# Finding the biaxial strain in the (0001) plane that gives Zn6SeS5 (P3m1) a chosen density

For Zn6SeS5 (P3m1), we want to find the biaxial strain in the (0001) plane at which the density comes to 4.319 g/cm³, within 0.009 g/cm³. We answer this with calculations using SevenNet-l3i5 in SevenNet. The settings available to us are limited to -3, -2, -1 and 0 %, so the search has to stay within these values.

The search starts at 0 %, where the result is 4.200 g/cm³.

Let us use what we know from physics. The current value is too low, and stretching a crystal usually lowers its density. That points us toward -2 %, and the calculation gives 4.314 g/cm³. This is within the tolerance, so we stop. In total the search needed two runs.